Calculations with BKS in LAMMPS determine at which biaxial strain in the (110) plane the volume per atom of SiO2 (rutile) comes to 7.63 Å³ within 0.02 Å³. The available settings are limited to 0, +1, +2 and +3 %.

The first run, at +3 %, gives 7.95 Å³. So far the result is too high. From physics, stretching a crystal usually gives it more volume. This points to +2 %, and the run gives 7.84 Å³. A straight line through the last two runs reaches the target at about +0.1 %. The nearest available setting is 0 %, which gives 7.62 Å³. This value is within the tolerance, which ends the search.